In this search, the setting that changes is the biaxial strain in the (110) plane, and the goal is a band gap of 2.643 eV for Sr2ZrTiO6 (I4/m), within 0.010 eV. All runs use optB88-vdW in CP2K 2026.2. The crystal structures used here had been relaxed beforehand with a different method, PBE. It helps to keep in mind that the calculations cover just -3, -1.5, 0, +1.5 and +3 %, and nothing beyond these settings.

The search opens at +3 %, with a result of 2.479 eV. The first run already used a setting at one end of the available range, and its result came out too low. That leaves only settings on one side to try, so the next run uses +1.5 %. It gives 2.563 eV.

A straight line through the last two runs reaches the target at about +0.1 %. The nearest available setting is 0 %, which gives 2.649 eV. The target of 2.643 eV has now been reached closely enough, and the search finishes after three runs.

The table below lists every run described above, in the order in which it was carried out.

```
strain (%)	band gap (eV)
3	2.479
1.5	2.563
0	2.649
```